GaInAg2Se4 (I-4): setting the band gap by thickness of a film with (100) faces

Calculations with PBE+D3, run in GPAW, are used to find the thickness of a film with (100) faces at which GaInAg2Se4 (I-4) has a band gap of 0.39 eV to within 0.02 eV. All structures were relaxed with r2SCAN before these calculations. Only the following settings can be calculated: 6, 9, 12 and 15 Å.

The first run, at 12 Å, gives 0.47 eV. As the value is too high and the direction is not yet known, the next run is at 9 Å. It yields 0.62 eV. Reversing direction, the next run at 15 Å returns 0.38 eV. That meets the target of 0.39 eV within the tolerance, and the search stops after three runs.